At what strain along [010] under uniaxial stress does the density of Ta2NbSi6 (C222) reach 7.96 g/cm³, within 0.01 g/cm³? Calculations with PBEsol in VASP 6.6.1 answer this question. Calculations can be run only at the settings -1.2, 0, +1.2 and +2.4 %.

At 0 %, the calculation yields 8.02 g/cm³.

At this stage the value is too high. Because stretching a crystal usually lowers its density, the search moves to +2.4 %. The result is 7.89 g/cm³.

A linear estimate from the last two runs puts the target near +1.1 %. We run at +1.2 %, the closest available setting, and obtain 7.96 g/cm³.

This value is close enough to the target of 7.96 g/cm³. No further run is needed.